### Setting the volume per atom of Ba4Sb2O (I4/mmm) by isotropic strain

Target: a volume per atom of 37.3 Å³ for Ba4Sb2O (I4/mmm), within 0.4 Å³. Setting: isotropic strain. Method: PBEsol in the unnamed plane-wave code. The available settings are limited to -5.75, -2.99, 0 and +2.1 %.

Run one is at 0 % and comes out at 35.0 Å³. The value so far is too low. Since a stretched lattice has more volume per atom, the next run uses +2.1 %, which gives 37.2 Å³. Close enough to 37.3 Å³, so no further runs are needed.